### Matching a target minimum direct gap within a set of crystals that contain cadmium

The question addressed is which of 10 crystals that contain cadmium reaches a minimum direct gap of 0.82 eV, within 0.06 eV. The minimum direct gap is obtained candidate by candidate from HSE06 calculations in PySCF 2.15.1. Structural relaxation was carried out beforehand with a different method, PBEsol.

The following table gives the known mean atomic mass for every candidate.

| candidate | structure | mean atomic mass (u) |
|---|---|---|
| Cd3HgSe4 | Cm | 106.7 |
| Zn2CdSe3 | P3m1 | 80.0 |
| Cd3PbTe4 | Amm2 | 131.9 |
| Cd2TeSe | P-4m2 | 107.8 |
| Zn2CdS3 | P3m1 | 56.6 |
| KCdF3 | cubic perovskite | 41.7 |
| Cd3Te2Se | I-4m2 | 111.9 |
| Cd3HgS4 | Cm | 83.3 |
| CdSnP2 | I-42d | 73.3 |
| Cd2HgSe3 | I-4m2 | 110.4 |

Among crystals that contain cadmium, a higher mean atomic mass has in earlier results mostly gone with a smaller minimum direct gap, and the selection is guided accordingly.

For Cd3HgS4, the first candidate, the minimum direct gap comes out as 1.46 eV. As the result exceeds the target, the next candidate should have a higher mean atomic mass. Cd3HgSe4, at 106.7 u, is chosen and yields 0.81 eV. This result matches the target within the tolerance, so the crystal is the one being looked for. The search required two runs.